### Searching films with (100) faces for a target ionisation energy

The search covers 16 films with (100) faces and looks for an ionisation energy of 3.984 eV ± 0.100 eV. Each candidate gets its own RPBE calculation in SIESTA 5.4.2. A prior relaxation with PBEsol supplies the structures used here. Earlier calculations supply the band gaps listed here for all candidates.

```
candidate	crystal structure	film	band gap (eV)
NaZnSb(100)	P4/nmm	8.8 Å	0.4
Ga2O3(100)	C2/m	17.9 Å	2.3
KAg2SbTe4(100)	I-42m	7.3 Å	0.5
YSc2InN4(100)	I-4m2	9.3 Å	1.1
HfTiO4(100)	C2/m	5.0 Å	2.7
ZrO2(100)	P4_2/nmc	3.6 Å	3.5
Nb2O5(100)	C2/m	6.4 Å	1.7
AlGa2SbAs2(100)	Imm2	8.3 Å	0.8
Al3As2P(100)	I-4m2	4.0 Å	2.0
Sr2MgB2O6(100)	C2/m	3.9 Å	3.1
Si2Ge3Sn(100)	I-4m2	8.1 Å, H-capped	1.0
Mg5ZnO6(100)	C2/m	6.3 Å	3.4
ZnCdHgTe3(100)	Imm2	9.0 Å	1.5
SiO2(100)	P2_1	13.1 Å	1.7
GaInN2(100)	Pmn2_1	5.0 Å	0.7
YCrO3(100)	Pnma	11.1 Å	0.6
```

Among films with (100) faces, earlier results show that a larger band gap mostly goes with a higher ionisation energy. This guides the choice.

For Al3As2P(100), the first candidate, the calculation gives 5.445 eV. The result exceeds the target. We move to a smaller band gap and pick KAg2SbTe4(100) (0.5 eV), which gives 3.969 eV. The value falls within the tolerance, which makes this the crystal the search looks for.